The question is which of 9 films that contain zirconium has an ionisation energy equal to 7.42 eV to within 0.10 eV. Candidates are calculated one after another with PBE, using VASP 6.6.1. Values of band gap for all candidates are available from earlier calculations and are given in the table.

| candidate | crystal structure | film | band gap (eV) |
|---|---|---|---|
| ZrHf3O8(010) | Immm | 6.9 Å | 4.0 |
| CaZrPN(11-20) | R3m | 7.1 Å | 0.8 |
| MgZrN2(11-20) | R-3m | 6.4 Å | 1.7 |
| Zr3Ti3Se4O8(001) | – | 8 Å, Se at the surface | 1.0 |
| Li2ZrO3(010) | C2/c | 4.5 Å | 1.8 |
| BaSrZr2O6(100) | I-42m | 5.9 Å | 3.6 |
| ZrSiO4(001) | I4_1/a | 13.3 Å | 4.0 |
| ZrHfS4(100) | I-4m2 | 10.1 Å | 1.0 |
| Zr5S2O8(001) | – | 14 Å, S at the surface | 2.2 |

The choice is guided by earlier results for films that contain zirconium: in these, the ionisation energy is mostly higher where the band gap is larger. Starting with Zr5S2O8(001), the calculation yields an ionisation energy of 6.84 eV. To raise the result, ZrHf3O8(010) is chosen, whose band gap is larger (4.0 eV). Its value is 7.39 eV. The search is complete: the crystal sought has been identified after two runs.